### Minimum direct gap of Li2GePbS4 (I-4) as a function of biaxial strain in the (001) plane

Which biaxial strain in the (001) plane brings the minimum direct gap of Li2GePbS4 (I-4) to 1.625 eV? We accept results within 0.005 eV. Each run is done with GPAW at the PBEsol level. Runs can be done at -3, -2, -1 and 0 % and nowhere else. Any answer has to come from one of these settings.

The first run, at -3 %, gives 1.586 eV. Run one sat at the edge of the available settings. The value it gave was too low. So the search can only move one way from here. Next up is -1 %, which gives 1.657 eV. A straight line through the last two runs reaches the target at about -1.9 %. The nearest available setting is -2 %, which gives 1.622 eV. The result falls within the tolerance. The search is done, with three runs in total.